For Cs2Sn4Br5Cl5 (Cm), I searched for the strain along [100] under uniaxial stress that gives a band gap of 2.92 eV within 0.01 eV, using PBE in CP2K. The setting can only take the values -2.4, -1.2, 0, +1.2 and +2.4 %.

The initial calculation at 0 % gives 2.90 eV.

That is too low, and one run does not show which direction helps, so I ran +2.4 % as well: 2.95 eV.

A straight line through the last two runs hits the target at about +1.0 %. The nearest available setting is +1.2 %, which gives 2.92 eV.

This meets the target within the tolerance. Total: three runs.